# Search for the pressure that gives Li2Cd2AsN (R3m) a target volume per atom

The search concerns Li2Cd2AsN (R3m): which pressure gives a volume per atom of 14.97 Å³, within 0.10 Å³? It is carried out with PET-OMat-S in UPET. No settings other than 0, 5, 10 and 15 GPa are available for runs.

The first run is made at 15 GPa. Result: 14.32 Å³. The value so far is too low. Since pressure lowers the volume per atom, 5 GPa was run next. It gave 15.83 Å³. A linear estimate from the last two runs puts the target near 10.7 GPa. The closest setting available is 10 GPa, which gives 14.97 Å³. This is close enough to the target. The search was completed in three runs.